Searching crystals of space group Pmmm for a chosen formation energy

We looked among 14 crystals of space group Pmmm for one whose formation energy came to -0.73 eV/atom, within 0.03 eV/atom, calculating one candidate after another with LDA in SIESTA.

The mean nearest-neighbour distance of the candidates had been calculated before, and the values appear in the table below.

\begin{tabular}{lr}
\hline
candidate & mean nearest-neighbour distance (Å) \\
\hline
InAu3Se2 & 2.6170 \\
Ti2NbVSe8 & 2.4704 \\
MgAgHBr2 & 2.4085 \\
NaLi3H4 & 2.0132 \\
Ti3NbSi4 & 2.5701 \\
Ti3MoSi4 & 2.5473 \\
Ta3Nb5 & 2.8086 \\
Al3NiRu2 & 2.4991 \\
TaCoAgRu & 2.6235 \\
Pb8Se7S & 3.0117 \\
TaCoNiRu & 2.5838 \\
Ti4Al2BiSb & 2.8022 \\
Ge3SnTe4 & 2.9641 \\
CaCuSeO & 2.2524 \\
\hline
\end{tabular}

For crystals of space group Pmmm, earlier results suggested that a larger mean nearest-neighbour distance usually meant a higher formation energy, so the search followed that lead.

The first candidate was Ti2NbVSe8, with a formation energy of -0.83 eV/atom. With the result too low, the next pick was Al3NiRu2, whose mean nearest-neighbour distance was larger at 2.4991 Å. It gave -0.72 eV/atom. The match was close enough to -0.73 eV/atom, and the search among the crystals ended with this one.